Among 10 crystals of four elements, we look for a Young's modulus of 58.7 GPa, allowing a tolerance of 10.0 GPa. The Young's modulus is computed with PET-OMAD-S in UPET 0.3.1, one candidate at a time. As a starting point, the table below gives the formation energy of each candidate, taken from earlier calculations.

| candidate | formation energy (eV/atom) |
|---|---|
| AlGa2In3Sb6 (C2) | -0.0868 |
| AlIn3Sb2P2 (Pmm2) | -0.1348 |
| LaRu3SiGe (P6_3/mmc) | -0.5192 |
| TiAlWC (P-6m2) | -0.4935 |
| ZrTiSiGe (Pmmm) | -0.5843 |
| Sc6InB2Sb (P4/mmm) | -0.5794 |
| TiTa2W2C5 (C2/m) | -0.4501 |
| TaVWN3 (Amm2) | -1.0312 |
| ZnSnAsP (Cc) | -0.1644 |
| Ta2NbAl2W3 (C2) | -0.1001 |

Earlier results for crystals of four elements show that those with a higher formation energy mostly have a lower Young's modulus. This tendency guides the choice among the candidates.

1. A first calculation for Sc6InB2Sb yields 155.7 GPa.
2. Because this is too high, the search moves to TiTa2W2C5, a crystal with a higher formation energy of -0.4501 eV/atom. Its result is 405.6 GPa.
3. Contrary to the rule of thumb, TiTa2W2C5 takes the result further from the target. The formation energy evidently does not decide alone, and we continue. Since the result is too high, the next candidate should have a higher formation energy. We choose AlGa2In3Sb6, with -0.0868 eV/atom, and obtain 58.7 GPa.

With 58.7 GPa, AlGa2In3Sb6 meets the target, so three runs were needed in total.